## Finding the biaxial strain in the (001) plane that gives In2Cd3GeO8 (Cm) a chosen minimum direct gap

For In2Cd3GeO8 (Cm), the question is which biaxial strain in the (001) plane gives a minimum direct gap of 0.463 eV within 0.005 eV. It is answered with PBE calculations, run in Quantum ESPRESSO. Runs are possible at 0, +0.75, +1.5 and +2.25 %, and not at any setting in between.

A first run is made at 0 %. It gives 0.493 eV. The search began at the edge of the available settings, where the result came out too high. This leaves one direction open, and the run with +0.75 % gives 0.464 eV. This is close enough to the target to fall within the tolerance, and the search finishes with two runs.